## Finding the number of layers that gives GaSe (P6_3/mmc) the wanted mean nearest-neighbour distance

I want to know at which number of layers the mean nearest-neighbour distance of GaSe (P6_3/mmc) comes to 2.4531 Å, within 0.0005 Å. To find out, I run MACE-MPA-0+D3(BJ) calculations in MACE. I can only run the calculation at the following settings: 1, 2, 3 and 4 layers.

I begin at 3 layers, which gives 2.4546 Å. The value so far is too high, but I do not yet know which way to go. A second run at 1 layer gives 2.4638 Å. The last step went the wrong way, so I try 4 layers, on the other side. It gives 2.4533 Å. This result lies within the tolerance of the target value, so no further run is needed.

To close, I list the runs described above in the table below, kept in the order in which I ran them.

```
layers	mean nearest-neighbour distance (Å)
3	2.4546
1	2.4638
4	2.4533
```